## A search for a target density of Mg6Te5Se (Cmmm) by adjusting the biaxial strain in the (001) plane

Calculations with MACE-MPA-0 in MACE are used to find the biaxial strain in the (001) plane at which Mg6Te5Se (Cmmm) has a density of 4.521 g/cm³, to within 0.007 g/cm³. At settings other than 0, +0.8, +1.6 and +2.4 %, no runs could be done.

At 0 %, the first calculation gives 4.614 g/cm³. Up to this point the value was too high. It is known that stretching a crystal usually lowers its density, so the search moved to +0.8 % and obtained 4.569 g/cm³. From a straight line through the last two runs, the target should be reached near +1.65 %. The run at +1.6 %, the nearest available setting, gives 4.524 g/cm³. This is within the tolerance, so the search ended after three runs.

The runs described so far are summarised below in the order in which they were made.

| strain (%) | density (g/cm³) |
|---|---|
| 0 | 4.614 |
| 0.8 | 4.569 |
| 1.6 | 4.524 |